**Finding the biaxial strain in the (001) plane that gives LaYTa2O8 (C2) a target minimum direct gap**

For LaYTa2O8 (C2), we look for the biaxial strain in the (001) plane giving a minimum direct gap of 4.263 eV, accepting results within 0.009 eV. The calculations use PBEsol in CP2K 2026.2. Before these calculations, all structures had been relaxed with r2SCAN. Only the settings -1, 0, +1 and +2 % are available for runs in this workflow.

The search begins with a run at 0 %. The result is 4.140 eV.

This is too low, and one run does not show which way to go, so a second run is made at +2 %. It gives 4.262 eV. With this value inside the tolerance, the workflow finishes.